**Progress on finding the pressure that gives ZrTi4N5 (Immm) the wanted lattice parameter c**

For ZrTi4N5 (Immm) we set out to find the pressure at which its lattice parameter c reaches 15.154 Å, within 0.005 Å, by calculation with AM05 in SIESTA. Only the settings 0, 1.5, 3 and 6 GPa were available for runs, and no values between them have been computed.

Our starting point was 0 GPa, where the calculation gave 15.180 Å. Since pressure usually shortens the lattice parameters, and the value found so far was too high, the search shifted to 3 GPa, where the result was 15.130 Å. A straight line through the last two runs reaches the target at about 1.6 GPa. The nearest available setting is 1.5 GPa, and the run there gave 15.155 Å. This lies within the tolerance, so the search ended here after three runs.